At what pressure does HgF2 (fluorite) have a mean nearest-neighbour distance of 2.398 Å, within 0.002 Å? This is determined by calculation, using r2SCAN in GPAW 26.7.0. Calculations can only be run at the following settings: 0, 1.5, 3 and 6 GPa.

We began at 0 GPa, which gives 2.408 Å.

It is known that pressure usually brings the atoms closer together. As the present value is too high, the next run uses 1.5 GPa, which returns 2.397 Å.

The result is within tolerance of the target of 2.398 Å, and the search closes here.

For exactly 2.398 Å, interpolation between the runs gives a setting of about 1.36 GPa.